# The pressure at which LiInCl4 (R-3m) reaches a target maximum zone-centre phonon frequency without LO shift

We determine the pressure at which LiInCl4 (R-3m) has a maximum zone-centre phonon frequency without LO shift of 403.52 cm⁻¹. The tolerance is 3.00 cm⁻¹. Calculations use PET-OMAD-S as implemented in UPET 0.3.1. Calculations are available only at 0, 2, 4 and 6 GPa.

Our first run uses 2 GPa and returns 347.13 cm⁻¹. The first value is too low. To learn which way to move, we run at 4 GPa. This gives 360.04 cm⁻¹. The direction is correct and the distance is not yet sufficient. A run at 6 GPa returns 403.79 cm⁻¹. At 6 GPa, we obtain 403.79 cm⁻¹. This satisfies the target of 403.52 cm⁻¹.

The table below gives every run in chronological order.

```
pressure (GPa)  max. phonon at Γ, no LO shift (cm⁻¹)
2                                             347.13
4                                             360.04
6                                             403.79
```